# Screening crystals of space group Imm2 by their product of resistivity and mean free path

In this example we search among 12 crystals of space group Imm2. The goal is a product of resistivity and mean free path of 14.730 ×10⁻¹⁶ Ω m², within 0.300 ×10⁻¹⁶ Ω m². We run PBE calculations in VASP 6.6.1, one candidate after another. Earlier calculations give the volume per atom of each candidate. The table below lists these values.

```
candidate  volume per atom (Å³)
HfTaWC3                    11.3
TaVWC3                     10.3
LiAg3                      17.3
Zr3Hf                      23.2
RhRu3                      13.8
TiTaWC3                    10.6
HfTi3                      18.7
TiAl3                      16.2
Hf3Ti                      21.2
Rh3Ru                      14.0
Ti3Ag                      17.3
Ru3Os                      13.9
```

The volume per atom is a good guide here. For crystals of space group Imm2, earlier results show that a larger volume per atom mostly means a larger product of resistivity and mean free path. We choose candidates with this in mind. We start with Hf3Ti. The calculation gives 13.949 ×10⁻¹⁶ Ω m². This result is too low. So we pick a crystal with a larger volume per atom. We choose Zr3Hf, whose volume per atom is 23.2 Å³. It gives 14.624 ×10⁻¹⁶ Ω m². This is the crystal we were looking for. The search stops here.